The question is which biaxial strain in the (0001) plane gives SiPbP2 (P3m1) a volume per atom of 24.643 Å³, within 0.070 Å³. It is answered by calculations with PBE+D3(BJ), carried out in VASP. Calculations are available only at the following settings: -1.6, -0.8, 0, +0.8 and +1.6 %.

At -0.8 %, the first run yields 25.022 Å³.

It is known that stretching a crystal usually gives it more volume. With the current value too high, the next run therefore uses -1.6 % and returns 24.663 Å³.

That is close enough to 24.643 Å³, and no further runs are made. In total two runs were needed.